## Dependence of the mean nearest-neighbour distance of WMoSeS3 (P3m1) on biaxial strain in the (0001) plane

Target: mean nearest-neighbour distance of WMoSeS3 (P3m1) equal to 2.3957 Å (tolerance 0.0007 Å). Varied: biaxial strain in the (0001) plane. Method: PET-OMAD-S+D3(BJ), UPET. Runs exist for -2.25, -1.5, -0.75 and 0 % only. Other settings are not covered.

The first run, at −0.75 %, gives 2.4001 Å. Value so far: too high. Physically, stretching a crystal usually moves its atoms apart. The search therefore moves to −2.25 %, with the result 2.3910 Å. From the last two points, a straight line predicts the target at about −1.48 %. Running at −1.5 %, the nearest available value, gives 2.3954 Å. This is within the tolerance, and the search ends.

The runs described above are listed below in the order in which they were made.

```json
[
  {"strain (%)": -0.75, "mean nearest-neighbour distance (Å)": 2.4001},
  {"strain (%)": -2.25, "mean nearest-neighbour distance (Å)": 2.3910},
  {"strain (%)": -1.5, "mean nearest-neighbour distance (Å)": 2.3954}
]
```